Question: which biaxial strain in the (001) plane gives Zr2SiGe (Pmn2_1) a density of 6.578 g/cm³, to within 0.010 g/cm³? Runs with UPET 0.3.1 at the PET-OMat-S level settle it. The possible settings are -3, -2, -1 and 0 %, and no others.

The run at -3 % comes first and gives 6.679 g/cm³. The current value is too high. Stretching a crystal usually lowers its density, so -1 % is the next choice, and it gives 6.491 g/cm³. A straight line through the last two runs reaches the target near -1.9 %. The nearest available setting, -2 %, gives 6.583 g/cm³. That is within tolerance, so no further run is needed. The search took three runs.